Which pressure gives Al2GaSbAs2 (I-4m2) a minimum direct gap of 1.94 eV, to within 0.02 eV? HSE06@PBE runs in GPAW settle this. All calculations use structures relaxed earlier with PBE. Only the settings 0, 2, 4 and 6 GPa are available for runs.

The first run, at 0 GPa, gives 1.45 eV.

The value from the first run, taken at an end of the range, is too low. This leaves the settings on one side only, and 4 GPa comes next, giving 1.85 eV.

The last step went the right way but not far enough. The next run, at 6 GPa, gives 1.94 eV.

That is within the tolerance. The search stops here, after three runs.